In this part we want to find the biaxial strain in the (001) plane at which the density of CsFeS2 (Immm) reaches 3.43 g/cm³, within 0.01 g/cm³. To answer this we ran calculations with SevenNet-0 in SevenNet 0.13.0. Our choice was restricted to the settings we could actually run, which were -3, -1.5, 0, +1.5 and +3 %.

The first run, at 0 %, gives 3.56 g/cm³. Since stretching a crystal usually lowers its density and our value was too high, it made sense to try +1.5 % next. That run gave 3.49 g/cm³. From a straight line through the last two runs we expect the target at about +2.8 %. The nearest setting is +3 %, giving 3.43 g/cm³. This is close enough to 3.43 g/cm³, and we are done after three runs.